Tuning ScInCu2O4 (C2/m) to a target volume per atom by way of the biaxial strain in the (010) plane

Target: a volume per atom of 12.564 Å³ for ScInCu2O4 (C2/m), within 0.040 Å³, to be reached by adjusting the biaxial strain in the (010) plane. Runs use LDA in CP2K 2026.2. Calculations are available at -4.5, -3, -1.5 and 0 % and at no other settings.

The first run, at 0 %, gives 12.873 Å³. Next run: −3 %, chosen because the value is too high and stretching a crystal usually gives it more volume. It gives 12.501 Å³. The target lies between the results at −3 % and 0 %, so the next run is at −1.5 %, between them. It gives 12.681 Å³. No setting meets the target of 12.564 Å³. The results of −3 % and −1.5 %, neighbouring settings, lie on either side of it, but neither is within the tolerance. Closest is −3 %, with 12.501 Å³. A straight line between the two results reaches 12.564 Å³ at about −2.5 %.

Runs described so far, listed in the order made:

| strain (%) | volume per atom (Å³) |
|---|---|
| 0 | 12.873 |
| −3 | 12.501 |
| −1.5 | 12.681 |